Calculations with r2SCAN in VASP are used to search 9 crystals of four elements for a volume per atom of 17.0 Å³, within 0.4 Å³. One candidate is calculated at a time.

Each candidate is listed below together with its known mean atomic mass.

\begin{tabular}{lrr}
\hline
candidate & structure & mean atomic mass (u) \\
\hline
Cd4Ge3SnAs8 & C2 & 87 \\
CoNiPtSi6 & Imm2 & 53 \\
Y2Sc2InN5 & Immm & 45 \\
Al3InAs2N2 & P-4m2 & 47 \\
La2Y2N3F3 & Pm & 55 \\
Mn5HgSe2S4 & P3m1 & 63 \\
PtSnSeS3 & Ima2 & 81 \\
Sr3ZrTi2O9 & Cmmm & 40 \\
HfTi2TaSi4 & Pmm2 & 71 \\
\hline
\end{tabular}

Among crystals of four elements, a higher mean atomic mass has in earlier results mostly gone with a larger volume per atom. The choice of candidates is guided accordingly.

The first candidate is Y2Sc2InN5, whose volume per atom comes out as 13.0 Å³.

The result lies below the target, so Mn5HgSe2S4 is taken next because of its higher mean atomic mass of 63 u. It gives 24.1 Å³.

The linear estimate based on the last two results corresponds to a mean atomic mass of approximately 51 u. The next candidate is therefore CoNiPtSi6, with 53 u, which gives 13.7 Å³.

A linear estimate from the last two results places the target near a mean atomic mass of 56 u. The closest remaining candidate is La2Y2N3F3, at 55 u. Its result is 16.2 Å³.

Outcome: the target of 17.0 Å³ was not reached. Taken together with the guiding rule, the results so far place the wanted mean atomic mass between 55 u and 63 u. No candidate not yet tried has a value in that interval, and the search has accordingly been stopped. The closest value obtained was 16.2 Å³, for La2Y2N3F3.